For ZrVN2 (P4/mmm), we look for the strain along [110] under uniaxial stress that brings the Fermi velocity to 4.00 ×10⁵ m/s, within 0.01 ×10⁵ m/s. Each setting is calculated with PBEsol, using SIESTA 5.4.2. The available settings are 0, +0.75, +1.5 and +2.25 %. Runs at other values are not possible.

At +0.75 % the result is 4.09 ×10⁵ m/s. The value is above the target. With a single point the direction is not yet known, so we try +1.5 % next and get 4.04 ×10⁵ m/s. From the last two results, a straight line meets the target at roughly +2.10 %. The run at +2.25 %, the closest available, gives 4.00 ×10⁵ m/s. Since this lies within the tolerance, the setting is accepted and the search ends.